Here the goal is an effective hole mass of 0.517 mₑ, to within 0.030 mₑ, among 13 crystals that contain nitrogen. I did the calculations one by one with LDA in SIESTA 5.4.2. For the structures I used r2SCAN relaxations done in advance, with a different method from the one used here. Earlier calculations give the minimum direct gap of each candidate, listed in the table below.

| candidate | structure | minimum direct gap (eV) |
|---|---|---|
| HfGeN2O | Cc | 3.41 |
| YSc2InN4 | C2/m | 1.19 |
| YGa2N3 | C2/c | 1.64 |
| YScIn2N4 | R-3m | 1.86 |
| Al2B3P2N3 | Cm | 1.53 |
| ScAl3In4N8 | Pm | 1.19 |
| Zr3Ge3N8 | P-6 | 1.38 |
| Al4GaP4N | Imm2 | 0.60 |
| ScGa2In3N6 | C2 | 1.28 |
| Sc2AlInN4 | C2/m | 1.74 |
| ZrHfN2O | Cm | 1.96 |
| ScAl3Ga4N8 | Pm | 2.86 |
| Sc3In4BN8 | P3m1 | 0.56 |

For crystals that contain nitrogen, earlier results show that those with a larger minimum direct gap mostly have a larger effective hole mass, so I used that to guide the choice.

First I calculated ScGa2In3N6 and got 0.631 mₑ.

This is too high, so a crystal with a smaller minimum direct gap is next: YSc2InN4, with 1.19 eV. It gives 0.528 mₑ.

That matches 0.517 mₑ, so this is the crystal I was after, found in two runs.